We vary the biaxial strain in the (0001) plane for WMoSeS3 (R3m). The goal is an in-plane stress of -4.407 GPa, within 0.800 GPa. The calculations use rev-vdW-DF2 in VASP. Only a fixed set of settings is available. These are -3, -1.5, +1.5 and +3 %.

The first setting tried is +1.5 %. It yields 3.755 GPa. The last result was too high. The next step follows from the fact that more stretching needs more tensile stress. We therefore try -3 %. The run gives -8.808 GPa. By a straight line through the last two points, the target lies at about -1.4 %. We run at -1.5 %, the nearest setting. This gives -4.163 GPa. The value lies within the tolerance. We stop after three runs.